The question is at which biaxial strain in the (0001) plane the mean nearest-neighbour distance of Zr10Al3Sb3 (P-62m) reaches 2.81 Å, within 0.01 Å. We answer it with PBE calculations in VASP. Only the settings -2.4, -1.2, 0, +1.2 and +2.4 % can be used here, so any value in between has to be judged from these runs.

We start at +1.2 %. This gives 2.88 Å. The current value is too high, and stretching a crystal usually moves its atoms apart. This points to −1.2 % as the next setting. The run gives 2.84 Å. A linear estimate from the last two runs puts the target near −3.0 %. We run at −2.4 %, the closest available setting, and get 2.82 Å. That result is close enough to the target, and the search ends.